Among 12 films that contain indium, I am looking for one with an ionisation energy of 4.995 eV, within 0.100 eV. I calculate the ionisation energy one candidate at a time with HSE06+D3(BJ) in VASP. I did not relax the structures in this step. They come from an earlier relaxation with PBEsol.

For each candidate, the band gap from earlier calculations is listed below.

```
candidate        crystal structure                     film  band gap (eV)
In2O3(0001)                 P3_121                    9.8 Å          1.783
In3Sb2P(010)                  Imm2                   20.1 Å          0.874
GaInAsP(11-20)                P3m1                    8.1 Å          2.115
Ga3InSbAs3(010)                 Cm                   10.4 Å          1.257
In2S3(0001)                   R-3c                   11.7 Å          1.723
LiInTe2(11-20)                P3m1                    9.0 Å          1.868
GaInSb2(100)                Pmn2_1                    4.4 Å          1.923
Ga3InO6(100)                     –  12 Å, In at the surface          3.746
InSb(10-10)               wurtzite                    8.0 Å          1.269
GaInSeS(100)                Pmn2_1                    7.7 Å          1.870
In3SbP2(100)                 I-4m2                    4.3 Å          1.789
InN(11-20)                wurtzite                    7.1 Å          1.276
```

Among films that contain indium, earlier results show that a larger band gap mostly goes with a higher ionisation energy. I let this guide which candidate to try. I started with In3SbP2(100). Its ionisation energy comes out as 5.103 eV. The value is above the target. I therefore chose In2S3(0001), with its smaller band gap of 1.723 eV, and got 7.409 eV. For In2S3(0001) the value moved the wrong way, contrary to what the rule of thumb suggests. So the band gap does not decide everything, and I carry on. Since the result is too high, I moved to In3Sb2P(010), whose band gap is smaller at 0.874 eV. The result is 4.915 eV. This crystal meets the target of 4.995 eV, and I stopped the search here.